## Picking one of the crystals of space group Cmm2 by its formation energy

We search 10 crystals of space group Cmm2 for one with a formation energy of -0.608 eV/atom, give or take 0.050 eV/atom, running PBEsol in VASP 6.6.1 for one candidate at a time.

The table below gives the mean atomic mass, known in advance, for each candidate.

| candidate | mean atomic mass (u) |
|---|---|
| Cu5Ir3 | 111.8 |
| ZrCo5RuGe6 | 71.0 |
| ZnCd3Te2Se2 | 102.0 |
| KEuAg5Pd5 | 105.2 |
| NaYCu5Ir5 | 115.9 |
| ZnIn2Se2S2 | 73.9 |
| Zn3CdSe2S2 | 66.3 |
| Zr2SiGeO8 | 34.3 |
| Sc5In3N8 | 42.6 |
| Zn3CrAs2Cl2 | 58.6 |

Within crystals of space group Cmm2, earlier results show that a higher mean atomic mass mostly means a higher formation energy. The search relies on this rule for these crystals only.

The calculation for ZnCd3Te2Se2, our first pick, gives -0.462 eV/atom. Above target, so a lower mean atomic mass is next: ZnIn2Se2S2 (73.9 u) gives -0.596 eV/atom. This is the crystal we want, and the search ends.